For Si3GeO8 (C2/m), the biaxial strain in the (100) plane is varied until the minimum direct gap lies within 0.1 eV of 4.2 eV. The minimum direct gap at each setting is calculated with PBE in VASP. Runs are available only at -3, -1.5, 0, +1.5 and +3 %.

The search starts at 0 %, where the value is 3.5 eV. Since the result lies below the target and the direction of change is not yet known, a second run follows at -1.5 %: 3.9 eV. A straight line through the last two runs reaches the target at about -2.6 %. The nearest available setting, -3 %, gives 4.2 eV. This meets the target of 4.2 eV within the allowed deviation. No further runs are needed.